Looking through crystals of space group I-42m for a given band gap

I used r2SCAN in GPAW 26.7.0 to find which of 12 crystals of space group I-42m reaches a band gap of 2.2 eV. The tolerance was 0.1 eV, and each run covered one candidate.

This table lists the known mean atomic mass of every candidate.

```
candidate	mean atomic mass (u)
TiCdCu2Se4	75.4
Cu3SbS4	55.1
Cu2HgPbS4	82.9
Ag2HgSiTe4	119.4
Ag3AsS4	65.8
LuY2ScO6	49.4
SrTi2PbO6	48.7
Zr4Ag4Si5Ge3	72.2
AlCd2AgS4	61.0
ZnAg2PbS4	77.1
K3AsS4	40.1
NaAlCd2Te4	98.1
```

I went by a trend seen in earlier results for crystals of space group I-42m. Those with a higher mean atomic mass mostly have a smaller band gap.

The search began with Ag2HgSiTe4. That gives 0.2 eV.

Too low, so I picked TiCdCu2Se4, whose mean atomic mass is lower at 75.4 u. Its result is 0.7 eV.

The value is too low. Next came K3AsS4, with a lower mean atomic mass of 40.1 u. That gives 2.6 eV.

The last two results, on a straight line, reach the target at a mean atomic mass near 47.5 u. Among the candidates left, SrTi2PbO6 is nearest with 48.7 u. It comes out at 2.3 eV.

SrTi2PbO6 meets the target with 2.3 eV. That took four runs.